The aim is a Fermi velocity of 4.17 ×10⁵ m/s for CrWB2 (Amm2), within 0.03 ×10⁵ m/s, by changing the biaxial strain in the (100) plane. Each setting was calculated with PBEsol, using SIESTA 5.4.2. One thing to be aware of is that the setting cannot be varied freely. Runs are possible at -1.2, 0, +1.2 and +2.4 % and at no other values.

Starting at +2.4 %, the value is 3.81 ×10⁵ m/s.

Starting at an extreme setting has a useful consequence here: the value was too low, so every remaining candidate lies on the same side. The next run used 0 % and returned 4.19 ×10⁵ m/s.

That is within the tolerance, so the search stops here.